At which biaxial strain in the (001) plane does the minimum optical phonon frequency of NaAgO (half-Heusler) reach 89 cm⁻¹, within 2 cm⁻¹? We answer this with PBEsol calculations in VASP. The settings available for the runs are -2, -1, 0, +1 and +2 %, and no others.

The search opens with a run at 0 %, which gives 116 cm⁻¹. Too high so far. To learn which way to move, we add a run at +2 %, which gives 88 cm⁻¹. This meets the target of 89 cm⁻¹ within the tolerance. The search is complete. The runs, interpolated, would give exactly 89 cm⁻¹ at about +1.93 %.